We want to find the biaxial strain in the (001) plane at which Ta2Nb2CN3 (I4/mmm) has a density of 11.0 g/cm³, give or take 0.1 g/cm³. To do so, we run calculations with r2SCAN in VASP 6.6.1. It helps to keep in mind that the calculations cover just -1.5, 0, +1.5 and +3 %, and nothing beyond these settings.

The first run, at 0 %, gives 11.5 g/cm³. It is known that stretching a crystal usually lowers its density. Because the result obtained so far is too high, the next run uses +1.5 %, and it yields 11.3 g/cm³. A linear estimate from the last two runs puts the target near +3.8 %. The nearest setting we can use is +3 %, and it yields 11.0 g/cm³. The target of 11.0 g/cm³ has now been reached closely enough, and the search finishes after three runs.

Here are the same runs again, set out in a table in the sequence in which they were done.

| strain (%) | density (g/cm³) |
|---|---|
| 0 | 11.5 |
| 1.5 | 11.3 |
| 3 | 11.0 |